Rb2AgBiCl6 (P4/mmm): finding the pressure that gives the wanted lattice parameter a

This page records a search for the pressure that brings the lattice parameter a of Rb2AgBiCl6 (P4/mmm) to 5.2181 Å (tolerance 0.0100 Å), using PET-MAD-S 1.6 in UPET. The only settings available for runs are 0, 2, 4 and 8 GPa.

The first run, at 0 GPa, gives 5.3772 Å. The result so far is too high. Since pressure usually shortens the lattice parameters, I moved to 2 GPa, which gives 5.2862 Å. A straight line through the last two runs reaches the target at about 3.5 GPa. The nearest setting available is 4 GPa, which gives 5.2119 Å. The target of 5.2181 Å is met within the tolerance, and the search stops.